## Finding the share of Ga replaced by In that gives Ga5As3P2 (Imm2) a desired volume per atom

Calculations with PET-OMat-S in UPET 0.3.1 are used to determine the share of Ga replaced by In at which Ga5As3P2 (Imm2) reaches a volume per atom of 27.02 Å³, allowing a deviation of 0.30 Å³. Calculations are available only at 0, 40, 60, 80 and 100 %, so the answer can be given only in terms of these settings.

At 60 %, the initial run produces 25.91 Å³. This is too low, and a single run does not show in which direction the setting should move, so a second run is made at 40 %, giving 24.74 Å³. Drawing a straight line through the two most recent runs places the target at roughly 79 %, so the next run is made at the nearest available setting, 80 %, and gives 27.06 Å³. This lies within the tolerance of the target, and the search therefore ends here.